This section determines the biaxial strain in the (001) plane for which the density of TiTaAl6 (P4/mmm) is 5.142 g/cm³ within 0.008 g/cm³. All runs use PBE in GPAW. Runs are available at -1, -0.5, 0, +0.5 and +1 % and at no intermediate or further settings.

A first run at −0.5 % results in 5.120 g/cm³. The result so far is too low. Since stretching a crystal usually lowers its density, the next run used −1 %, which gave 5.162 g/cm³. No available setting meets the target. The neighbouring settings −1 % and −0.5 % give results on either side of 5.142 g/cm³, both outside the tolerance. −1 % comes closest with 5.162 g/cm³, and linear interpolation places the target at about −0.76 %.